Among 11 crystals of three elements, we seek one with a volume per atom of 10.7 Å³ to within 1.0 Å³, calculating the volume per atom with PBE+SOC in the unnamed plane-wave code for one candidate at a time. Each candidate is listed below together with its mean atomic mass, which is known beforehand.

\begin{tabular}{lrr}
\hline
candidate & structure & mean atomic mass (u) \\
\hline
CuCrO2 & R-3m & 36.88 \\
CsSnBr3 & cubic perovskite & 98.27 \\
Ba2TeS & R-3m & 108.58 \\
BaZrO3 & Pmm2 & 55.31 \\
BaTiO3 & P4mm & 46.64 \\
KTaO3 & cubic perovskite & 53.61 \\
PdIrSi4 & P4/mmm & 68.50 \\
SrTiO3 & cubic perovskite & 36.70 \\
Cd3HgO4 & Pm-3m & 75.23 \\
CuCrO2 & R3m & 36.88 \\
Re2SnO4 & I4/mmm & 79.30 \\
\hline
\end{tabular}

For crystals of three elements, earlier data suggest that the volume per atom is mostly larger where the mean atomic mass is higher, which is used to direct the search.

We begin with Cd3HgO4, for which the volume per atom is 13.9 Å³. With the value too high, a lower mean atomic mass is sought, and PdIrSi4 (68.50 u) is selected. It returns 15.9 Å³. PdIrSi4 does not follow the expected trend, as its result lies further from the target. Evidently the mean atomic mass is not decisive on its own, and further candidates are calculated. With the value too high, a lower mean atomic mass is sought, and BaZrO3 (55.31 u) is selected. It returns 15.1 Å³. Since the result lies above the target, the next candidate should have a lower mean atomic mass. The choice is CuCrO2 (R-3m) (36.88 u), giving 11.2 Å³. The target is reproduced within the tolerance, and this crystal is accordingly selected.